Pressure as a control parameter for the lattice parameter a of ZnO (wurtzite)

This section determines the pressure at which the lattice parameter a of ZnO (wurtzite) equals 3.17 Å to within 0.01 Å, using PBEsol calculations in Quantum ESPRESSO 7.5. Runs can be performed at 0, 5, 10 and 20 GPa and at no other settings.

A first calculation at 0 GPa gives 3.23 Å.

The current value is too high. It is known that pressure usually shortens the lattice parameters. The search therefore moves to 10 GPa, which yields 3.17 Å.

The target, 3.17 Å, is thus reached within the tolerance after two runs.